### Selecting one of the crystals that contain antimony by its minimum direct gap

We search 15 crystals that contain antimony for a minimum direct gap of 0.71 eV within 0.09 eV. The minimum direct gap of each candidate is calculated separately with MS2 in GPAW. Before these calculations, the structures were relaxed with r2SCAN.

The candidates and their known mean atomic masses are listed below.

```
candidate       structure  mean atomic mass (u)
GaSb          zinc blende                  95.7
GaSb             P4_2/mnm                  95.7
Al3Ga3Sb4As2         Pmm2                  77.2
Na3Sb            P6_3/mmc                  47.7
AlB2SbP2             P3m1                  38.7
K3Sb             P6_3/mmc                  59.8
Al4SbP3              Amm2                  40.3
TaSbO5               P2/m                  54.7
CdSiSbAs       I2_12_12_1                  84.3
GaSb             wurtzite                  95.7
GaB2SbP2             P3m1                  45.8
SbF3                Fm-3m                  44.7
Al2SbP               P3m1                  51.7
Al3GaIn2Sb6          P3m1                  92.6
Cs2AgSbCl6          Fm-3m                  70.8
```

Earlier results are available for crystals that contain antimony. They show that the minimum direct gap mostly falls as the mean atomic mass rises, so a higher mean atomic mass points to a smaller minimum direct gap. This guides the selection.

For GaB2SbP2, the first candidate, the minimum direct gap is 1.05 eV. Too high a result calls for a higher mean atomic mass. The candidate TaSbO5, at 54.7 u, gives 2.07 eV. TaSbO5 does not follow the rule of thumb, as its result moved away from the target. Other factors besides the mean atomic mass play a role. Since the value is too high, Al3GaIn2Sb6 is taken next for its higher mean atomic mass of 92.6 u. The result is 0.20 eV. Drawing a straight line through the last two results gives a mean atomic mass near 82.3 u. CdSiSbAs, with a mean atomic mass of 84.3 u, is the nearest candidate left and yields 0.51 eV. A linear estimate gives a mean atomic mass of about 78.9 u. Among the remaining candidates, Al3Ga3Sb4As2 comes closest at 77.2 u. It gives 0.71 eV. This crystal is the one that was sought. Its value matches the target of 0.71 eV within the tolerance.